At which strain along [001] under uniaxial stress does the density of CsAu (CsCl type) reach 7.592 g/cm³, within 0.005 g/cm³? I answer this with PBEsol calculations in GPAW 26.7.0. You can choose among -3.6, -2.4, -1.2 and 0 %, since these are the settings at which runs can be done.

My first run, at −1.2 %, gives 7.559 g/cm³. With the value too low, I look at what we know: stretching a crystal usually lowers its density. This points me to −3.6 %, and that run gives 7.623 g/cm³. I fit a straight line to the last two runs and read off about −2.4 %. The run at −2.4 %, the nearest available setting, gives 7.590 g/cm³. Close enough: the search finishes here, after three runs in total.